This search goes through 9 crystals that contain hafnium to find one whose band gap is 6.1 eV, within 0.2 eV. Candidates are run one at a time with HSEsol in VASP. All structures were first relaxed with r2SCAN and then used as they were. To guide the choice, here is the mean atomic mass of every candidate, known before the search.

| candidate | mean atomic mass (u) |
|---|---|
| HfSiO4 (Imm2) | 45.1 |
| HfSiSe (P4/nmm) | 95.2 |
| NaLaHf2O6 (Amm2) | 61.5 |
| HfTiO4 (I-4m2) | 48.4 |
| ZrHf2GeO8 (Cmmm) | 54.1 |
| HfAu2Sn (Heusler) | 172.8 |
| Sc2HfGeO7 (Cm) | 41.2 |
| KYHf2O6 (Amm2) | 58.1 |
| HfTiSn2S8 (C2/m) | 60.0 |

In earlier results for crystals that contain hafnium, the band gap has mostly been smaller where the mean atomic mass is higher, so the mean atomic mass serves as a guide for picking candidates.

For the first candidate, KYHf2O6, the calculation gives 5.5 eV. Since the value is too low, we pick HfTiO4, whose mean atomic mass is lower at 48.4 u. The calculation gives 3.7 eV. The result for HfTiO4 moved away from the target, against the rule of thumb, so the mean atomic mass is not all that counts. The search goes on. Since the value is too low, we pick Sc2HfGeO7, whose mean atomic mass is lower at 41.2 u. The calculation gives 6.2 eV. That settles it after three runs: this crystal is the one we were looking for.